### The ionisation energy of films that contain nickel and the search for a given value

The question was which of 15 films that contain nickel has an ionisation energy of 4.11 eV, within 0.10 eV. The ionisation energy had to be calculated with PBEsol in VASP 6.6.1 for one candidate at a time. From earlier calculations, the mean nearest-neighbour distance of every candidate is already known. The values are as follows.

```
candidate,crystal structure,film,mean nearest-neighbour distance (Å)
Sc2Ni2SnTe(11-20),R3m,8.6 Å,2.5227
Cs2NiF6(110),Fm-3m,6.2 Å,2.0596
TiNiSi(110),half-Heusler,9.8 Å,2.3280
BaTiNi2Sb2(11-20),R3m,6.4 Å,2.5150
CaZrNi2Sb2(11-20),R3m,6.5 Å,2.5627
NiTeSe(11-20),P3m1,3.7 Å,2.3419
CoNiB2(110),Amm2,4.1 Å,1.8858
Y2Ni2BiSb(11-20),R3m,4.5 Å,2.5305
ScNiSb(110),half-Heusler,8.5 Å,2.5161
HfNiSi(110),half-Heusler,4.0 Å,2.3497
NiP2O6(11-20),P-31m,9.0 Å,1.6756
Hf2NiPtSn2(11-20),R3m,4.4 Å,2.5173
LuNiSb(110),half-Heusler,4.4 Å,2.5100
SrNiO2(001),Cmcm,7.4 Å,2.0057
MgTiNi2Bi2(11-20),R3m,4.3 Å,2.4252
```

In earlier results for films that contain nickel, the mean nearest-neighbour distances and ionisation energies mostly move in opposite directions, a larger mean nearest-neighbour distance going with a lower ionisation energy. I used this when choosing among the candidates.

The search began with NiP2O6(11-20), which gave 6.97 eV. The result being too high, the next candidate was TiNiSi(110), which has a larger mean nearest-neighbour distance (2.3280 Å). It gave 4.16 eV. That result identifies the crystal I was looking for, and no further candidates were examined.